Locating a target band gap among crystals of two elements

Here the task is to find, among 10 crystals of two elements, a crystal with a band gap of 2.7 eV, within 0.1 eV. The band gap is calculated in ABINIT with HSE06, candidate by candidate.

The candidates and their known mean atomic masses are as follows.

```
candidate    structure  mean atomic mass (u)
KCl          rock salt                  37.3
BAs        zinc blende                  42.9
AlN        zinc blende                  20.5
TlI          CsCl type                 165.6
NaI          rock salt                  74.9
TlCl         CsCl type                 119.9
MgS          rock salt                  28.2
BeS        zinc blende                  20.5
ZnS        zinc blende                  48.7
SnS2         CdI2 type                  60.9
```

For crystals of two elements, previous results indicate that the band gap is mostly smaller where the mean atomic mass is higher. The search uses this to select candidates. The search starts with KCl, which gives 6.5 eV. The value exceeds the target, so the search moves to a higher mean atomic mass, taking TlI (165.6 u). Its result is 2.1 eV. The result is too low. The next candidate therefore has a lower mean atomic mass: TlCl, at 119.9 u, which gives 2.7 eV. With this result the search is complete after three runs, and this crystal is the one sought.